Goal: among 8 crystals that contain gallium, find one whose elastic constant C13 is 113 GPa, allowing 3 GPa either way. We run r2SCAN in the unnamed plane-wave code for one candidate at a time. The table below lists the formation energy for each candidate, as found in earlier calculations.

```
candidate,formation energy (eV/atom)
Lu2Ga8Cu (P4/mmm),-0.38
Sr3TaGa3Si2O14 (P321),-2.93
AlGa3In2N6 (P3m1),-0.53
Ga6SbAs5 (P3m1),-0.40
AlGaBN3 (P3m1),-0.86
LuGa2InO6 (P-3m1),-2.47
GaAg2BTe4 (I-4),-0.10
GaInCu2O4 (P-3m1),-1.36
```

For crystals that contain gallium, earlier results suggest that the formation energy and the elastic constant C13 tend to move in opposite directions: a higher formation energy mostly means a lower elastic constant C13. That guides which candidate to try.

1. The first candidate is LuGa2InO6, and its elastic constant C13 comes out as 149 GPa.
2. To bring the value down, we choose a crystal with a higher formation energy, namely GaInCu2O4 (-1.36 eV/atom). The result is 111 GPa.

This crystal meets the target of 113 GPa within the tolerance, and the search ends.